The question for HfNb4N5 (I4/mmm) is which pressure puts its density at 9.446 g/cm³, allowing 0.020 g/cm³ either way. We find out with PBE calculations in VASP. The settings available for the runs were 0, 3, 6 and 12 GPa, and no others.

The first run, at 0 GPa, gives 9.340 g/cm³. The value so far is too low. Since pressure raises the density, the next setting should lie on the side that corrects this, so we try 6 GPa, which gives 9.528 g/cm³. Going by a straight line through the last two runs, the target lies at about 3.4 GPa. So the next run is at 3 GPa, the nearest possible setting, which gives 9.436 g/cm³. With this result inside the tolerance, we can stop the search.